Using PBEsol in VASP, we look for the pressure that brings the volume per atom of HgPbTeSe (P4/mmm) to 28.3 Å³, within 0.1 Å³. Calculations are available at 0, 2, 4 and 6 GPa and at no other settings.

As a starting point, we take 2 GPa. The result is 27.3 Å³. We know that pressure lowers the volume per atom. With the current value too low, this points to 0 GPa as the next setting, which gives 28.3 Å³. This is within the tolerance, so the search ends after two runs.